RbLiTa2O6 (Amm2): setting the minimum direct gap by biaxial strain in the (001) plane

Goal: find the biaxial strain in the (001) plane at which RbLiTa2O6 (Amm2) has a minimum direct gap of 3.15 eV within 0.02 eV, using PBE calculations in ABINIT 10.8.3. Runs are possible only at -3, -2, -1 and 0 %.

The search begins at -3 %, with a result of 3.30 eV. Starting from an extreme setting gave a value that was too high. That leaves settings on one side only, and -2 % comes next, with a result of 3.14 eV. The target of 3.15 eV is met within the tolerance, and the search is complete after two runs. By interpolation, the setting for exactly 3.15 eV is roughly -2.06 %.